### Finding the thickness of a film with (11-20) faces that gives Cs2O (R-3m) the wanted mean nearest-neighbour distance

The task is to find the thickness of a film with (11-20) faces at which the mean nearest-neighbour distance of Cs2O (R-3m) reaches 2.64 Å, within 0.01 Å. We answer this with r2SCAN calculations in GPAW 26.7.0. The available settings are 4.1, 6.2, 8.3 and 10.3 Å. Nothing in between can be computed.

The first setting is 8.3 Å, which gives 2.67 Å. That is too high. One run does not tell us which way to go, so we make a second run at 10.3 Å, which gives 2.71 Å. We moved away from the target, so the next run is at 6.2 Å, on the other side. It gives 2.66 Å. We moved in the right direction but are not there yet. The next run, further on at 4.1 Å, gives 2.64 Å. This is within the tolerance of the target, so the search stops here.